The question considered is which of 11 crystals that contain cobalt reaches a maximum lasting d-shell moment of 1.391 μB, with a tolerance of 0.090 μB. The maximum lasting d-shell moment is computed candidate by candidate, with PBEsol+DMFT in w2dynamics 1.1.5 on the bands of Quantum ESPRESSO 7.5. Prior to these calculations, all structures had been relaxed using PBEsol. The calculations assume a paramagnet at 600 K.

The maximum instantaneous d-shell moment of each candidate is known from earlier calculations and is listed below.

```
candidate	max. instantaneous moment of a d shell (μB)
CoPd5 (C2/m)	2.0
Ba2CoAg2Se2O2 (I4/mmm)	2.7
AlCoNiIr (Pmmm)	1.6
Mn4Co2SiGe (P-4m2)	3.1
Al7Co3Ni2Pt2 (P2/m)	1.3
CoNi7 (Fm-3m)	1.8
GaCo4Ni3 (P4/mmm)	1.6
Co3As (Pm-3n)	1.6
Mn2Fe3Co (P-3m1)	2.6
Sc2CoPb (P4/mmm)	1.4
CoNi3Ag4 (R3m)	1.9
```

Among crystals that contain cobalt, a larger maximum instantaneous d-shell moment has mostly gone with a larger maximum lasting d-shell moment in earlier results, and the search uses this as a guide.

The first candidate is Sc2CoPb, with a maximum lasting d-shell moment of 0.339 μB. This result is too low. A crystal with a larger maximum instantaneous d-shell moment is therefore next. This is CoPd5, with a maximum instantaneous d-shell moment of 2.0 μB. It gives 1.924 μB. The straight line through the two most recent results reaches the target at a maximum instantaneous d-shell moment of about 1.8 μB. CoNi7, whose maximum instantaneous d-shell moment of 1.8 μB is nearest, yields 1.354 μB. The result is close enough to 1.391 μB, so this is the crystal that was looked for. The search took three runs.